### Searching crystals of four elements for a crystal with a wanted band gap

Which of 16 crystals of four elements has a band gap of 2.203 eV, within 0.100 eV? We calculate the band gap one candidate at a time with PBE in CP2K 2026.2.

For all candidates, the mean atomic mass is known in advance:

| candidate | structure | mean atomic mass (u) |
|---|---|---|
| CdSnTeSe | C2 | 109 |
| Sc3AlInN5 | Imm2 | 35 |
| AlGaIn2N4 | I-42m | 48 |
| Ga5InAs3P3 | P31m | 65 |
| Hf2TiSiO8 | I-4m2 | 47 |
| Nb4Al2CN | P-3m1 | 56 |
| Li2Ga4PtRh | R-3m | 74 |
| Ta3NbAs4P4 | Cm | 88 |
| ScGa2BN4 | Pm | 31 |
| Na2CaV4O12 | P4/nbm | 25 |
| SiSn2PbO8 | C2 | 50 |
| Sr3HfTiO7 | I4mm | 50 |
| ScNi6AsP3 | P-6m2 | 51 |
| AlGa4InP6 | P3m1 | 51 |
| AlGa2P2N | Imm2 | 40 |
| Ti3V3GaGe | R3 | 55 |

For crystals of four elements, earlier results suggest that the band gap is mostly smaller where the mean atomic mass is higher, and the search follows this trend.

We start with Ti3V3GaGe, which gives 0.000 eV.

The result is below the target. Next is Na2CaV4O12, with a lower mean atomic mass of 25 u, giving 2.823 eV.

The last two results point, on a straight line, to a mean atomic mass of about 32 u. The nearest remaining crystal is ScGa2BN4, with 31 u, giving 2.222 eV.

That matches the target of 2.203 eV, so this is the crystal sought.